The runs below search for the biaxial strain in the (001) plane that gives GaP (zinc blende) a lattice thermal conductivity at 300 K of 93 W/(m K), allowing 1 W/(m K) either way. They were done with PET-OMAD-S in UPET 0.3.1. The settings covered by the runs are -0.8, 0, +0.8 and +1.6 %. No other settings can be checked with this data.

At 0 %, the first calculation gives 99 W/(m K). The result lies above the target. To learn which way to go, a second run is made at −0.8 %, giving 102 W/(m K). The last two runs define a straight line that meets the target at about +1.60 %. The nearest setting available is +1.6 %, where the calculation gives 93 W/(m K). Since this falls within the tolerance, the search is complete.